## Which of the crystals that contain magnesium has the wanted formation energy

The question is this. Which of 10 crystals that contain magnesium has a formation energy of −2.557 eV/atom, within 0.080 eV/atom? The formation energy is calculated for one candidate at a time, with r2SCAN+D3(BJ)-ATM in the unnamed code. Each candidate's mean nearest-neighbour distance is available from earlier calculations. These values appear in the table that follows.

| candidate | mean nearest-neighbour distance (Å) |
|---|---|
| Mg3ZnSiSnO8 (R3m) | 1.8647 |
| MgZnSe2 (Pmc2_1) | 2.4747 |
| MgTi2O5 (Cmcm) | 1.8824 |
| SrMgO2 (P4/mmm) | 2.3921 |
| Mg2Sn (antifluorite) | 2.9132 |
| Mg2Cd2HgTe5 (C2) | 2.7949 |
| MgZn3SiSnO8 (R3m) | 1.8703 |
| MgZn3Se4 (Cc) | 2.4551 |
| NaMgGaO3 (C2/c) | 1.9240 |
| Mg3CdSiSnO8 (R3m) | 1.8815 |

For crystals that contain magnesium, earlier results indicate that the mean nearest-neighbour distance and the formation energy tend to rise together. This informs which candidate to try.

The search starts with NaMgGaO3, which gives −2.122 eV/atom. The value is too high. A smaller mean nearest-neighbour distance is called for, so Mg3ZnSiSnO8 comes next (1.8647 Å). The result is −2.544 eV/atom. This is the crystal we were looking for.